Which of 11 films that contain oxygen has an ionisation energy of 7.0 eV, within 0.1 eV? The ionisation energy is calculated with PBEsol in VASP, one candidate at a time.

The band gap of each candidate, known from earlier calculations, is listed below.

\begin{tabular}{lrrr}
\hline
candidate & crystal structure & film & band gap (eV) \\
\hline
LiMnPO4(100) & I-4 & 12.1 Å & 1.58 \\
GaInCu2O4(10-10) & P-3m1 & 8.2 Å & 0.39 \\
LiGaPb2O6(10-10) & P-31m & 9.3 Å & 0.55 \\
ZnSnO3(001) & C2/m & 22.6 Å & 1.68 \\
HfSiO4(110) & I4\_1/amd & 11.6 Å & 4.56 \\
AgReO4(001) & I4\_1/a & 5.7 Å & 1.75 \\
CaMoO4(001) & I4\_1/a & 11.3 Å & 3.29 \\
GaHO2(010) & Pnma & 6.0 Å & 2.95 \\
LaYO3(10-10) & R32 & 6.9 Å & 2.82 \\
BaSrCu2O3(100) & – & 13 Å, Sr at the surface & 1.54 \\
LuVO4(001) & I4\_1/a & 11.0 Å & 2.52 \\
\hline
\end{tabular}

Among films that contain oxygen, a larger band gap has mostly gone with a higher ionisation energy in earlier results, and the search uses this as a guide. We start with GaInCu2O4(10-10), which gives 5.1 eV. This is too low, so a crystal with a larger band gap is next: AgReO4(001), with a band gap of 1.75 eV. It gives 7.0 eV. This crystal satisfies the tolerance and is the one looked for, and the search concludes after two runs.